## Finding the strain along [0001] under uniaxial stress at which MoSeS (P-6m2) has the desired transverse strain

The aim is to find the strain along [0001] under uniaxial stress at which the transverse strain of MoSeS (P-6m2) comes to -0.03 %, within 0.01 %. Calculations with LDA in SIESTA are used for this. Calculations are possible at -1, -0.5, +0.5 and +1 % and at no other settings.

The first run, at +1 %, gives -0.05 %. As a crystal that is stretched in one direction usually shrinks across it, and the present result is too low, the setting -0.5 % lies on the appropriate side. Its run gives 0.03 %. Drawing a straight line through the last two results places the target at about +0.62 %. The run is made at +0.5 %, the nearest setting, and gives -0.03 %. This value meets the tolerance, and no further runs are needed.